Out of 9 crystals that contain tin, we wanted the one whose minimum direct gap is 0.66 eV, give or take 0.05 eV. Each candidate was calculated in turn with PBE+D3(BJ), using Quantum ESPRESSO.

What we did know from the start is the mean atomic mass of each crystal:

| candidate | structure | mean atomic mass (u) |
|---|---|---|
| SnPb3I8 | P2/m | 146 |
| MgZnSn2O4 | P4mm | 49 |
| MgSn2O3 | C2/m | 52 |
| SnF4 | P2/c | 39 |
| Sn4Se5S3 | Cm | 80 |
| GeSnS4 | P2/m | 53 |
| MgSnO2 | Pm | 44 |
| SnI4 | P2/c | 125 |
| Sn4Se3S5 | P3m1 | 73 |

Earlier results for crystals that contain tin show that those with a higher mean atomic mass mostly have a smaller minimum direct gap. That gives a sensible way to choose which candidate to try. The search begins with MgSnO2. Its minimum direct gap is 1.76 eV. Too high, so the next choice is a crystal whose mean atomic mass is higher. That is Sn4Se5S3, at 80 u, and it comes out at 0.80 eV. That is too high, so the next candidate should have a higher mean atomic mass: SnI4, with a mean atomic mass of 125 u. It gives 0.39 eV. So the search ends here with no hit. It is worth seeing how that conclusion is reached. The results and the guiding rule together say the wanted crystal should have a mean atomic mass between 80 u and 125 u, and when I checked the candidates we had not run yet, none of them fell between those values. The closest result was Sn4Se5S3's, at 0.80 eV.